Target: a defect formation energy of 4.41 eV, within 0.30 eV. Candidates: 12 aluminium vacancies. Each is calculated in turn with PET-OMat-S, using UPET 0.3.1.

The outward shift of the neighbours of each candidate is known from earlier calculations and listed below.

| candidate | crystal structure | defect | mean outward shift of neighbours (Å) |
|---|---|---|---|
| Al2GaN3 | R3 | Al vacancy (site 1 of 2), cell of 47 atoms | 0.193 |
| Al5GaP6 | P3m1 | Al vacancy (site 3 of 5), cell of 35 atoms | −0.055 |
| Al6Sb2As3P | Cm | Al vacancy (site 2 of 6), cell of 35 atoms | −0.287 |
| AlGa2InAs4 | Pm | Al vacancy, cell of 31 atoms | −0.250 |
| AlGa2P3 | P3m1 | Al vacancy (site 2 of 2), cell of 35 atoms | −0.091 |
| Al3As2P | Cm | Al vacancy (site 4 of 6), cell of 35 atoms | −0.108 |
| Al3Cu | P-3m1 | Al vacancy (next to 12 Al), cell of 35 atoms | −0.033 |
| Al4GaInN6 | P3m1 | Al vacancy (site 3 of 4), cell of 35 atoms | 0.296 |
| AlGaO3 | R-3 | Al vacancy, cell of 39 atoms | 0.221 |
| Al3In2As3P2 | R3m | Al vacancy (next to 1 As and 3 P), cell of 29 atoms | 0.031 |
| ThAl4C4 | I4/m | Al vacancy, cell of 26 atoms | 0.120 |
| AlIn2SbP2 | Imm2 | Al vacancy, cell of 29 atoms | −0.260 |

In earlier results for aluminium vacancies, outward shifts of the neighbours and defect formation energies mostly rise together. A larger outward shift of the neighbours thus suggests a higher defect formation energy.

Starting with the Al vacancy in Al5GaP6, the calculation gives 4.92 eV. The result is above the target. A smaller outward shift of the neighbours is needed, so the Al vacancy in AlGa2P3 (−0.091 Å) comes next and gives 4.79 eV. By a straight line through the last two points, the target lies near an outward shift of the neighbours of −0.196 Å. The Al vacancy in AlGa2InAs4, with −0.250 Å, comes closest and gives 3.22 eV. A linear estimate puts the target at an outward shift of the neighbours of about −0.129 Å. The Al vacancy in Al3As2P, at −0.108 Å, is the nearest remaining candidate and gives 4.31 eV. That is the crystal we were looking for, found after four runs.